At which biaxial strain in the (0001) plane does the band gap of SiC (P6_3mc) reach 2.04 eV, within 0.01 eV? We answer this with PBEsol calculations in PySCF 2.15.1. Calculations can be done at -2.4, -1.6, -0.8 and 0 % only, which sets the resolution of the answer.

We start at 0 % and obtain 2.28 eV. Run one was made at the edge of the available settings. Its value was too high, which leaves settings on one side only. Setting -1.6 % comes next and gives 2.13 eV. A linear estimate from the last two runs puts the target near -2.56 %. We run at -2.4 %, the closest available setting, and obtain 2.04 eV. The result is close enough to 2.04 eV, and no further runs are needed.